This search looks for the pressure at which the density of CuAgS (Cmcm) comes to 8.51 g/cm³, within 0.10 g/cm³. Each run uses PBEsol in GPAW. Only the values 0, 5, 10, 15 and 20 GPa can be sampled in the calculations.

We start at 0 GPa. The result is 6.34 g/cm³. The last value was too low. It is known that pressure raises the density. This points to 5 GPa as the next setting. The run gave 7.06 g/cm³. From a straight line through the last two points, the target lies at about 15.1 GPa. The run at 15 GPa gives 8.27 g/cm³. The last step went the right way but not far enough. The next run is at 20 GPa, further on, and gives 8.55 g/cm³. This is within the tolerance of the target. The search ends here.

The table below lists all runs in the order in which they were made.

```json
[
  {"pressure (GPa)": 0, "density (g/cm³)": 6.34},
  {"pressure (GPa)": 5, "density (g/cm³)": 7.06},
  {"pressure (GPa)": 15, "density (g/cm³)": 8.27},
  {"pressure (GPa)": 20, "density (g/cm³)": 8.55}
]
```